# Finding the strain along [100] under uniaxial stress that gives CsPbIBr2 (Amm2) a chosen density

The aim is to find the strain along [100] under uniaxial stress at which the density of CsPbIBr2 (Amm2) reaches 5.05 g/cm³, within 0.01 g/cm³. Calculations with PET-OMAD-S+D3(BJ) in UPET answer this. Runs could be carried out at -1.5, 0, +1.5 and +3 % and at no other setting.

The initial setting is 0 %. It gives 5.00 g/cm³.
The last result was too low. The correction follows from the fact that stretching a crystal usually lowers its density. The next run was made at -1.5 %. This gave 5.05 g/cm³.
This result lies within the tolerance, so the search ends here.